**Searching crystals of space group P3m1 for a target maximum zone-centre phonon frequency without LO shift**

Which of 12 crystals of space group P3m1 has a maximum zone-centre phonon frequency without LO shift of 203.00 cm⁻¹, within 10.00 cm⁻¹? We answer this one candidate at a time. Each calculation uses SevenNet-l3i5+D3(BJ) in SevenNet. The table gives the bulk modulus for each candidate. These values come from earlier calculations.

```
candidate    bulk modulus (GPa)
Zn2PCl                     34.0
BeCd3Te2Se2                47.4
Zn2PBr                     39.1
Sr2I3Br                    12.4
Al4Se3S                    31.2
GaIn3Te2Se2                23.2
LaAgSeO                    65.4
HfSi5C6                   195.0
Ga4Se3S                    35.8
Sn4SeS7                    32.8
In4Se3S                    30.4
Ca2I3Br                    13.8
```

Among crystals of space group P3m1, a higher bulk modulus mostly goes with a higher maximum zone-centre phonon frequency without LO shift. Earlier results show this. We use it to pick the next candidate. The first calculation is for LaAgSeO. It yields 273.16 cm⁻¹. This is too high. So a crystal with a lower bulk modulus comes next. That is BeCd3Te2Se2, with a bulk modulus of 47.4 GPa. It gives 389.30 cm⁻¹. BeCd3Te2Se2 did not behave as expected. Its value moved away from the target. The bulk modulus alone does not decide the result. We continue. To bring the value down I chose Sr2I3Br, with a lower bulk modulus (12.4 GPa). It gives 135.20 cm⁻¹. A linear estimate asks for a bulk modulus of about 21.7 GPa. Of the remaining crystals, GaIn3Te2Se2 is nearest, with 23.2 GPa. This gives 239.72 cm⁻¹. The result lies above the target. So we move to a lower bulk modulus. Ca2I3Br, with 13.8 GPa, gives 201.22 cm⁻¹. This crystal fits. The search is complete after five runs.